Matching a wanted formation energy within crystals that contain lanthanum

Search over 9 crystals that contain lanthanum for a formation energy of −2.65 eV/atom, within 0.09 eV/atom. One PBE calculation per candidate, run in SIESTA. Each candidate's volume per atom is already known from earlier calculations, as listed below.

| candidate | structure | volume per atom (Å³) |
|---|---|---|
| KLaBi | I4/mmm | 42.01 |
| LaAuO2 | P6_3/mmc | 19.93 |
| La2ScAlO6 | I4/m | 12.31 |
| LaTaSn2O6 | C2/m | 16.09 |
| LaInSb | I4_1md | 32.00 |
| LaIn3 | Cu3Au type | 27.71 |
| LaFePtSi2 | I-4m2 | 17.35 |
| LaPtSb | P-6m2 | 26.09 |
| KLaHf2S6 | P4/mmm | 24.54 |

The choice of candidates follows a trend seen earlier for crystals that contain lanthanum. Those with a larger volume per atom mostly have a higher formation energy.

The first candidate is LaInSb. Its formation energy comes out as −0.58 eV/atom. Too high. La2ScAlO6, whose volume per atom is 12.31 Å³, is smaller in volume per atom and gives −3.43 eV/atom. From the last two results on a straight line, the target lies at about 17.70 Å³ in volume per atom. The run on LaFePtSi2 (17.35 Å³) gives −0.79 eV/atom. A linear estimate puts the target at a volume per atom of about 13.80 Å³. LaTaSn2O6 comes nearest with 16.09 Å³ and yields −2.30 eV/atom. After four runs, no crystal was found. The search rule and the results point to a volume per atom from 12.31 Å³ to 16.09 Å³. No remaining candidate lies in that window. Closest so far: LaTaSn2O6, with −2.30 eV/atom.